Target: a minimum direct gap of 0.83 eV, within 0.03 eV. The candidates are 10 crystals of space group Cm. We run PBEsol calculations in GPAW 26.7.0, one crystal after another.

For each candidate, the formation energy is known from earlier calculations. The table lists these values.

```
candidate    formation energy (eV/atom)
ZrSnPb2Se6                        -0.55
Sc2Cd3SnO8                        -2.01
Al2GaSb3                          -0.13
Al3In3As2P4                       -0.35
Ge3SnTe2Se2                       -0.21
NaLiY2S4                          -1.89
ZnCdSe2                           -0.60
CsRb3Se6                          -0.81
Cd5SeS4                           -0.62
Hg4Pb4SeS7                        -0.26
```

The choice is guided by earlier results for crystals of space group Cm. They show that a higher formation energy mostly comes with a smaller minimum direct gap.

First up is CsRb3Se6, with a minimum direct gap of 0.89 eV. Above target. The next choice is Cd5SeS4, with a higher formation energy of -0.62 eV/atom. Its result is 0.81 eV. This crystal matches the target within the tolerance. The search is done.